### Among crystals with the spinel structure: a crystal with a target density

The search is among 13 crystals with the spinel structure. The target is a density of 4.15 g/cm³, within 0.07 g/cm³. Calculations are made singly, with CHGNet 0.3.0 in the chgnet package. The mean atomic mass is already known for each candidate. It is listed below.

| candidate | mean atomic mass (u) |
|---|---|
| MgCr2O4 | 27.5 |
| MgFe2O4 | 28.6 |
| Co2NiS4 | 43.5 |
| FeAl2O4 | 24.8 |
| MgTi2O4 | 26.3 |
| In2CdO4 | 58.0 |
| Cr2CdSe4 | 76.0 |
| ZnAl2O4 | 26.2 |
| FeNi2S4 | 43.1 |
| Cr2CuSe4 | 69.1 |
| Al2CoO4 | 25.3 |
| ZnNi2O4 | 35.3 |
| MnAl2O4 | 24.7 |

Earlier results are available for crystals with the spinel structure. They show that those with a higher mean atomic mass mostly have a higher density, and the candidates are chosen accordingly.

The first choice is In2CdO4, with a result of 6.65 g/cm³. This is too high. So a crystal with a lower mean atomic mass is taken next: FeAl2O4, with 24.8 u. It gives 4.11 g/cm³. This crystal meets the requirement. The search is finished after two runs.